Problem: for Sc4ZrHfO10 (Amm2), which biaxial strain in the (001) plane brings the volume per atom to 13.545 Å³ within 0.010 Å³? Each trial is a MACE-MPA-0+D3(BJ) calculation in MACE. We may compute the crystal at -1.5, -1, -0.5 and 0 % and at no other setting.

Run 1, at 0 %, gives 13.630 Å³. With the value too high and given that stretching a crystal usually gives it more volume, the search moves to -0.5 %. Result: 13.547 Å³. This lies within the tolerance, so the search ends after two runs.